The target is a lattice parameter c of 5.7005 Å for KNaH4N2 (Pm), with a tolerance of 0.0200 Å. The setting varied is the pressure. Each run uses PET-OMat-S in UPET. Calculations are available only at 0, 1.5, 3 and 4.5 GPa.

The starting point is 0 GPa. There the value is 6.0028 Å.

A result that is too high calls for a change of setting. The change is chosen because pressure usually shortens the lattice parameters. 1.5 GPa is taken next. It yields 5.8565 Å.

A linear estimate from the last two runs puts the target near 3.1 GPa. The closest setting that can be used is 3 GPa. The run there gives 5.7759 Å.

By a straight line through the last two results, the target lies at about 4.4 GPa. Of the available settings, 4.5 GPa is nearest. It yields 5.6965 Å.

The result matches the target of 5.7005 Å within the tolerance. No further run is needed.